The question is at which pressure the lattice parameter a of CaMgMn2Bi4 (Pmm2) equals 4.3382 Å, to within 0.0050 Å. It is answered by PBEsol calculations carried out in VASP 6.6.1. Runs are available only at the following settings: 0, 2, 4 and 6 GPa.

At 0 GPa, the calculated value is 4.4317 Å. Because pressure usually shortens the lattice parameters, and the value obtained so far is too high, the search moves to 4 GPa. This run gives 4.3677 Å. The last two results, joined by a straight line, put the target near 5.8 GPa. The run is made at 6 GPa, the closest available setting, and gives 4.3414 Å. The tolerance is met. No further runs are made.

Runs, in chronological order:

\begin{tabular}{lr}
\hline
pressure (GPa) & a (Å) \\
\hline
0 & 4.4317 \\
4 & 4.3677 \\
6 & 4.3414 \\
\hline
\end{tabular}